Calculations with PBEsol in the unnamed plane-wave code determine at which share of Li replaced by Na the refractive index of LiNbO3 (C2/c) comes to 1.978 within 0.003. The available settings are limited to 0, 25, 50, 75 and 100 %.

At 50 %, the first calculation yields 1.990. The value exceeds the target. To find the direction, we run a second calculation at 25 %, which gives 2.038. We switch to the opposite side with a run at 75 %, because the last step moves away from the target. The result is 1.978. The search therefore ends after three runs, since the result falls within the tolerance.

The following table collects every run from this section, in the order of execution.

```
share replaced (%)  long-wavelength refractive index
50                                             1.990
25                                             2.038
75                                             1.978
```